Crystals of space group C2/m screened for a given band gap

The aim was to find which of 9 crystals of space group C2/m had a band gap of 2.9 eV, within 0.1 eV. The band gap was calculated for one candidate at a time with HSE06 in the unnamed code. Before these calculations, the structures had been relaxed with PBE.

For all candidates the mean atomic mass was known in advance:

| candidate | mean atomic mass (u) |
|---|---|
| Sc3GaIn2N6 | 43 |
| NaFeO2 | 28 |
| NbAlO4 | 31 |
| Ca4NbSbS8 | 45 |
| CrAgO2 | 48 |
| Zr2PtSnS8 | 63 |
| Ca4NbPS8 | 39 |
| Sc4GaN5 | 32 |
| Cr3Te4 | 95 |

Earlier results for crystals of space group C2/m showed that those with a higher mean atomic mass mostly had a smaller band gap. This guided the choice of candidates. For NbAlO4, the first candidate, the band gap came out as 5.1 eV. Being too high, the result pointed to a higher mean atomic mass. Zr2PtSnS8 (63 u) was calculated next and gave 1.4 eV. A linear estimate from the last two results pointed to a mean atomic mass of about 50 u. The nearest remaining candidate was CrAgO2 (48 u), which gave 2.9 eV. This one fell within the tolerance and was taken as the result of the search for 2.9 eV.